The question taken up next concerns SiC (zinc blende): which pressure gives it a mean nearest-neighbour distance of 1.871 Å, to within 0.002 Å? It is settled by calculations with MEAM in LAMMPS. Calculations are available at 0, 2, 4 and 8 GPa and at no other settings.

The first run, at 2 GPa, gives 1.882 Å.
So far the result is too high. It is known that pressure usually brings the atoms closer together, and this points the search toward 4 GPa. The value there is 1.877 Å.
The linear estimate from the last two runs is about 6.4 GPa, and the nearest available setting, 8 GPa, yields 1.867 Å.
Both 4 GPa and 8 GPa, adjacent in the list of settings, give results on opposite sides of the target of 1.871 Å, and neither is close enough. The nearer is 8 GPa, with 1.867 Å. Interpolating linearly between them gives about 6.4 GPa.